Using VASP with PBEsol, we calculate the mean nearest-neighbour distance of one candidate at a time until one of the 12 crystals that contain antimony comes within 0.03 Å of 2.17 Å.

For every candidate we already know the mean atomic mass, as the following table shows.

| candidate | structure | mean atomic mass (u) |
|---|---|---|
| Ga3InSb2P2 | Fmm2 | 78.7 |
| Li6Sb2Se5S | P1 | 50.9 |
| AlGa2SbN4 | P3m1 | 43.0 |
| ScAg2SbS4 | P2/m | 63.8 |
| InGeSbS4 | I-4m2 | 62.5 |
| AlB4Sb5 | R3m | 67.9 |
| LiMn6In3Sb3 | P-6m2 | 80.5 |
| Mg4Ag4Bi3Sb | P-43m | 106.4 |
| LaPtSb | P-6m2 | 151.9 |
| AlBSbP | I2_12_12_1 | 47.6 |
| AlGa2SbAs2 | Pmn2_1 | 73.0 |
| LaPtSb | half-Heusler | 151.9 |

The search is guided by a trend seen in earlier results for crystals that contain antimony, where a higher mean atomic mass mostly goes with a larger mean nearest-neighbour distance.

We begin with InGeSbS4, which gives 2.58 Å. To bring the result down, we pick a crystal with a lower mean atomic mass, namely AlGa2SbN4 at 43.0 u. The calculation gives 1.96 Å. Drawing a straight line through the two latest results, we expect the target at a mean atomic mass of about 49.6 u. We take Li6Sb2Se5S, at 50.9 u, and obtain 2.54 Å. Fitting a straight line through the last two points, we aim for a mean atomic mass of about 45.9 u. That leads us to AlBSbP (47.6 u), which gives 2.19 Å. That is within the tolerance, so this crystal is the one we wanted.